Picking a candidate from crystals of three elements by formation energy

We are looking among 10 crystals of three elements for one with a formation energy of -1.199 eV/atom, give or take 0.060 eV/atom. Candidates are calculated one by one with SCAN+rVV10 in VASP.

For each candidate, the mean nearest-neighbour distance from earlier calculations is listed below.

| candidate | structure | mean nearest-neighbour distance (Å) |
|---|---|---|
| TaW5Mo2 | I4/mmm | 2.7356 |
| ScSiSe3 | P-31m | 2.3679 |
| Ga3AsP2 | I-4m2 | 2.3757 |
| NbAl5Ni2 | I4/mmm | 2.4807 |
| HfZnN2 | I4_1/amd | 2.1714 |
| TiTa3Si8 | C222 | 2.5266 |
| TiBiO3 | R-3c | 2.0924 |
| In4BiAs3 | P-43m | 2.6772 |
| MgHfN2 | P3m1 | 2.0627 |
| MgNbPt2 | P4/mmm | 2.7430 |

Earlier results for crystals of three elements show that a larger mean nearest-neighbour distance mostly goes with a higher formation energy. We use that to guide the choice.

1. Our first run is on TaW5Mo2, which gives -0.056 eV/atom.
2. The result is above target, so a smaller mean nearest-neighbour distance is called for. ScSiSe3 has 2.3679 Å and comes out at -1.186 eV/atom.

So this is the one, and the search ends here.